Which biaxial strain in the (001) plane gives WMoO6 (Amm2) a mean nearest-neighbour distance of 1.839 Å, within 0.002 Å? We answer this with PET-OMat-S calculations in UPET. Here the calculation accepts only a few settings, namely -1.6, -0.8, 0, +0.8 and +1.6 %.

A first calculation at 0 % gives 1.831 Å.

So far the result is too low. We know that stretching a crystal usually moves its atoms apart. This points us to +1.6 %, and the run there gives 1.847 Å.

If we draw a straight line through the last two results, it hits the target near +0.80 %. At +0.8 %, the nearest setting, we obtain 1.838 Å.

This is within the tolerance, so the search stops here.

All runs from the steps above appear below, listed in the order we made them.

```
strain (%)	mean nearest-neighbour distance (Å)
0	1.831
1.6	1.847
0.8	1.838
```